### On the choice of share of Sr replaced by Ba that gives SrCa5 (C2/m) a desired lattice parameter c

Calculations with MACE-MPA-0 in MACE are used to determine the share of Sr replaced by Ba at which SrCa5 (C2/m) attains a lattice parameter c of 6.887 Å, to within 0.001 Å. The search is confined to the settings 0, 33.3, 66.7 and 100 %, since these are the only ones at which a run can be made.

We begin at 0 %, where the calculation gives 6.877 Å. Since the first run used a boundary setting and fell short of the target, there was no choice about the direction in which to proceed. The following run, with 33.3 %, gave 6.887 Å. The value is within the tolerance, so the search stops at this point.